Search among 8 crystals of space group I-4 for a band gap of 2.407 eV, within 0.060 eV. Each candidate is calculated separately with AM05, using VASP. The crystal structures had been relaxed with r2SCAN beforehand.

The mean atomic mass is already known for each candidate and is listed below.

| candidate | mean atomic mass (u) |
|---|---|
| Ga2HgS4 | 66.90 |
| Sc2TaVO8 | 37.48 |
| LaYV2O8 | 38.14 |
| Si4Ge5Sn | 59.42 |
| BaCaW2S8 | 66.80 |
| Ga2HgSe4 | 93.70 |
| In2HgS4 | 79.78 |
| Al2HgS4 | 54.68 |

The choice is guided by earlier results for crystals of space group I-4: in these, a higher mean atomic mass mostly comes with a smaller band gap.

The first candidate is Ga2HgSe4. Its band gap comes out at 0.980 eV. The value is below the target. The next candidate, Si4Ge5Sn, has a lower mean atomic mass of 59.42 u and yields 0.544 eV. For Si4Ge5Sn, the value moved away from the target. This shows that the mean atomic mass is not the only factor. We continue. To raise the result, Sc2TaVO8 is taken next, with a lower mean atomic mass of 37.48 u. It gives 2.443 eV. The tolerance is met, and the search ends with this crystal.